The question is which of 14 crystals that contain molybdenum has a maximum zone-centre phonon frequency without LO shift of 305.23 cm⁻¹, within 20.00 cm⁻¹. The maximum zone-centre phonon frequency without LO shift is calculated with MACE-MPA-0 in MACE, for one candidate at a time.

The table lists each candidate with its mean atomic mass, which is already known.

| candidate | structure | mean atomic mass (u) |
|---|---|---|
| TiTaAl9Mo | Fmm2 | 47.3 |
| ZrNbMo2 | Heusler | 94.0 |
| TiIr2Mo5 | P-4m2 | 114.0 |
| OsMoTe2Se2 | P2/m | 116.6 |
| NiMo3 | Pm-3n | 86.6 |
| CrW2MoN4 | P-3m1 | 71.5 |
| Sr2TiMoS6 | I4/m | 51.1 |
| TaMoC2 | P4/mmm | 75.2 |
| W3Mo2Si10 | Fmmm | 68.3 |
| WMo3N4 | P-3m1 | 66.0 |
| NbMo7 | C2/m | 95.6 |
| RuMo | R-3m | 98.5 |
| TiCrMoN3 | P3m1 | 39.6 |
| TaNbMo2P4 | Amm2 | 73.7 |

For crystals that contain molybdenum, a higher mean atomic mass mostly goes with a lower maximum zone-centre phonon frequency without LO shift. The search uses this as a guide.

1. The first candidate is NiMo3. Its maximum zone-centre phonon frequency without LO shift comes out as 206.73 cm⁻¹.
2. This falls short of the target. The next crystal, CrW2MoN4, has a lower mean atomic mass of 71.5 u. Its result is 622.47 cm⁻¹.
3. On a straight line through the last two points, the target lies at a mean atomic mass of about 83.0 u. TaMoC2, with 75.2 u, is nearest among those left. Its result is 425.46 cm⁻¹.

The search ended without a match. From the results so far and the search rule, the wanted crystal should have a mean atomic mass between 75.2 u and 86.6 u. None of the untried candidates lies in that range. The closest result was that of NiMo3, with 206.73 cm⁻¹.